A search over the strain along [0001] under uniaxial stress for a target density in TiMoSe4 (P-6m2)

For TiMoSe4 (P-6m2), the task is to find the strain along [0001] under uniaxial stress at which the density comes to 6.298 g/cm³, give or take 0.008 g/cm³. The runs were done with PBE+D3(BJ) in the unnamed code. Since the calculations can only be done at -1.5, -0.75, 0, +0.75 and +1.5 %, the question really comes down to which of these settings gets closest.

A first run at 0 % gives 6.263 g/cm³. The current result is too low, and stretching a crystal usually lowers its density. Putting those two together, the next setting to try was -1.5 %. It gave 6.343 g/cm³. If the value changed linearly, the target would be reached near -0.66 %. So the next run is at -0.75 %, the nearest setting available, giving 6.303 g/cm³. That is close enough to 6.298 g/cm³, so no further runs were needed.